The aim was a minimum direct gap of 2.63 eV for ZnGeO3 (R-3), within 0.01 eV, by varying the biaxial strain in the (11-20) plane. Calculations used PBEsol in Quantum ESPRESSO 7.5. Only -2.25, -1.5, -0.75 and 0 % are available as settings for the runs.

The first run, at 0 %, gives 2.56 eV.

The result of the first run was too low. That run used a setting at the end of the range, so only one side was left to search. With −1.5 %, the value was 2.63 eV. The search stops here, since the result matches 2.63 eV within the tolerance.